The aim of this part was to find the biaxial strain in the (11-20) plane at which the mean nearest-neighbour distance of Cr2Te3 (R-3) reached 2.6868 Å, within 0.0007 Å. To answer this, calculations were run with PBEsol in the unnamed code. We were able to run the calculations at -1, -0.5, 0, +0.5 and +1 % and at no other settings.

The first run, at 0 %, gave 2.6827 Å. At this point the value was too low. From physics, stretching a crystal usually moves its atoms apart. Following this, +1 % was run next and gave 2.6872 Å. The result was within the tolerance, and the search ended here after two runs. Interpolating between the runs, exactly 2.6868 Å would have been reached at about +0.911 %.